I am looking for a crystal among 16 point defects in crystals that contain zirconium whose change in volume per atom is 2.5 %, give or take 0.2 %. Each candidate is calculated separately with rev-vdW-DF2 in VASP. The table below lists the distance to the site's neighbours of each candidate from earlier calculations.

```
candidate    crystal structure                      defect  mean distance to neighbours (Å)
ZrHfTe2Se2               P-3m1  In-doped, cell of 24 atoms                             2.96
ZrTi2S6                  P-3m1                    4.17% Br                             2.75
ZrTi2Se3S3                P3m1                    16.7% As                             2.67
ZrSe2                CdI2 type   V-doped, cell of 27 atoms                             2.57
ZrHf4Se10                P-3m1                    3.33% Sb                             2.89
Zr2Se3S                   P3m1  As-doped, cell of 24 atoms                             2.68
ZrPtSe3S                  P3m1   I-doped, cell of 24 atoms                             2.73
ZrTe5                     Cmcm   W-doped, cell of 36 atoms                             2.86
ZrSnSe3S                  P3m1  Sb-doped, cell of 24 atoms                             2.76
ZrHf2Se3S3                P3m1  Br-doped, cell of 36 atoms                             2.80
ZrHf3Se8                  P2/m   P-doped, cell of 24 atoms                             2.54
ZrHf2Se4S2                P3m1  Mo-doped, cell of 36 atoms                             2.54
ZrHfSe2S2                P-3m1   V-doped, cell of 24 atoms                             2.45
ZrHf3Te4Se4               P3m1  As-doped, cell of 36 atoms                             2.65
ZrWSeS3                   P3m1  Fe-doped, cell of 24 atoms                             2.40
Zr2TiVS8                 P-3m1  Cl-doped, cell of 36 atoms                             2.63
```

Earlier results for point defects in crystals that contain zirconium show that those with a larger distance to the site's neighbours mostly have a larger change in volume per atom. I used this to guide the choice.

First run: Sb-doped ZrSnSe3S, giving 0.4 %. That is too low, so the next candidate should have a larger distance to the site's neighbours. I chose In-doped ZrHfTe2Se2, whose distance to the site's neighbours is 2.96 Å. It gives 2.4 %. That is within tolerance of the target, so this is the crystal the search was for.